At what biaxial strain in the (0001) plane does the density of Mg2ZnO3 (P-3m1) come to 3.975 g/cm³? A result within 0.007 g/cm³ is accepted, and each run is made with PBEsol in the unnamed code. Only a limited set of settings is available for the calculations, namely -1, 0, +1 and +2 %.

The search is begun at 0 %, where 4.025 g/cm³ is found. It is known that stretching a crystal usually lowers its density. With the current value too high, the setting is therefore moved to +2 %, and 3.932 g/cm³ is obtained. If the last two points are joined by a straight line, the target is met at roughly +1.1 %. At +1 %, the nearest setting that can be used, the result is 3.979 g/cm³. Since this lies within the tolerance, no further run is needed.